For Si4GeSn2 (R3m), the task is to tune the biaxial strain in the (0001) plane until the volume per atom is 24.535 Å³, within 0.020 Å³. Each setting is calculated with SevenNet-0 in SevenNet 0.13.0. Only the settings -0.5, 0, +0.5 and +1 % are available for runs.

At −0.5 %, the starting point, the result is 24.292 Å³. Our current value was too low. Physics helps here: stretching a crystal usually gives it more volume. That fixes the side of the next setting, 0 %, and the run there gave 24.405 Å³. The last two runs define a straight line that crosses the target at about +0.58 %. At +0.5 %, the closest setting we can use, the result is 24.523 Å³. This result is inside the tolerance, so the search is complete.